Among 15 crystals that contain phosphorus, one with a minimum direct gap of 0.329 eV (tolerance 0.070 eV) is sought. Each candidate is calculated in turn at the PBEsol level in ABINIT 10.8.3.

Values of formation energy for each candidate, from earlier calculations, are listed below.

```
candidate   structure  formation energy (eV/atom)
Al2GaInP4        Pmm2                     −0.4327
Al4GaP5            Cm                     −0.5414
Ga6As5P          P3m1                     −0.3237
ScPO4        I4_1/amd                     −3.0107
Al2Ga2InP5        R3m                     −0.4133
Ga3AsP2          P3m1                     −0.3669
In4AsP3           R3m                     −0.1983
AlGaAsP          P3m1                     −0.4284
In5SbP4           I-4                     −0.1636
In4AsP3          P3m1                     −0.1904
B2SbP             R3m                      0.1168
Al3B2P5           R3m                     −0.2406
Ga2BP3           Imm2                     −0.2916
AlGa2SbP2       I-4m2                     −0.3079
Al2GaIn3P6       P3m1                     −0.3322
```

Earlier results for crystals that contain phosphorus show that those with a higher formation energy mostly have a smaller minimum direct gap. This guides the choice of candidates.

Ga6As5P is calculated first and gives 0.572 eV. The result exceeds the target. The next candidate has a higher formation energy: In5SbP4 (−0.1636 eV/atom), which gives 0.305 eV. This meets the target of 0.329 eV, so the search ends with this crystal after two runs.